Using VASP 6.6.1 at the HSE06 level, we search for the share of Te replaced by Se at which AgInTe2 (I-42d) attains a density of 5.623 g/cm³, to within 0.010 g/cm³. The settings considered here are limited to 0, 25, 50, 75 and 100 %.

At 75 %, the first run returns 5.666 g/cm³. With the result too high and only one point available, the trend cannot be inferred, so we also calculate at 50 %, obtaining 5.722 g/cm³. From a linear estimate through the last two points, the target should lie at roughly 94 %. At 100 %, the closest available setting, we obtain 5.592 g/cm³. The target of 5.623 g/cm³ lies between the results for the adjacent settings 75 % and 100 %, yet neither falls within the tolerance. The closer of the two is 100 %, at 5.592 g/cm³, and linear interpolation places the target at approximately 90 %.

All calculations are summarised in the following table, in chronological order.

```
share replaced (%)  density (g/cm³)
75                            5.666
50                            5.722
100                           5.592
```